Among 11 crystals that contain hafnium, we look for one with a volume per atom of 15.593 Å³, to within 0.400 Å³. Each candidate is calculated in turn, with r2SCAN+rVV10 in VASP. The mean atomic mass is already known for every candidate, as listed below.

| candidate | mean atomic mass (u) |
|---|---|
| HfTaNb2C2 (P3m1) | 94.9 |
| HfSiSe (P4/nmm) | 95.2 |
| HfTaC2 (P-4m2) | 95.9 |
| HfPtSe2S2 (P3m1) | 99.3 |
| Hf2TeS3 (P3m1) | 96.8 |
| HfWSe4 (P3m1) | 113.0 |
| HfPtSe2S2 (P2/m) | 99.3 |
| Hf3SnO8 (Pm-3m) | 65.2 |
| HfS2 (Pa-3) | 80.9 |
| HfTiPb2O6 (Fm-3m) | 73.7 |
| ZrHfSe4 (R-3m) | 97.6 |

The choice is guided by earlier results for crystals that contain hafnium, in which those with a higher mean atomic mass mostly have a larger volume per atom. The first candidate is Hf3SnO8, and its volume per atom comes out as 10.659 Å³. Since the result is below the target, we pick HfTiPb2O6, with a higher mean atomic mass of 73.7 u. Result: 12.868 Å³. By a linear estimate, the target should sit at a mean atomic mass near 84.2 u. So we try HfS2, whose mean atomic mass of 80.9 u is closest, and obtain 20.333 Å³. Let's close this search. Our rule and the runs so far tell us the right crystal should sit between 73.7 u and 80.9 u in mean atomic mass. There is no remaining candidate in that interval. Of everything we computed, HfTiPb2O6 came closest, with 12.868 Å³.